**A crystal of the required effective hole mass among crystals that contain aluminium**

The target was an effective hole mass of 0.19 mₑ, with a tolerance of 0.02 mₑ, and the candidates were 9 crystals that contain aluminium. Each run used PW91 in GPAW 26.7.0 and covered a single candidate. Each candidate's band gap had been calculated earlier. The values were as follows.

| candidate | band gap (eV) |
|---|---|
| AlGa3P4 (Amm2) | 1.53 |
| Al4As3P (Amm2) | 1.35 |
| AlIn2P3 (I-4m2) | 1.13 |
| YScAlN3 (P3m1) | 0.41 |
| Al2AsP (R3m) | 1.43 |
| Y2AlGaO6 (R-3) | 4.59 |
| Al4C3 (R-3m) | 1.36 |
| ScAlInN3 (P3m1) | 1.70 |
| Al3SbAs2 (I-4m2) | 1.11 |

Among crystals that contain aluminium, earlier results showed that the effective hole mass was mostly larger where the band gap was larger. The search followed this trend.

Starting with Al2AsP, we found an effective hole mass of 0.28 mₑ. Since the last result was too high, a candidate with a smaller band gap was taken. For AlIn2P3 (1.13 eV), 0.20 mₑ was obtained. The result was within the tolerance of the target, which identified this crystal as the one sought.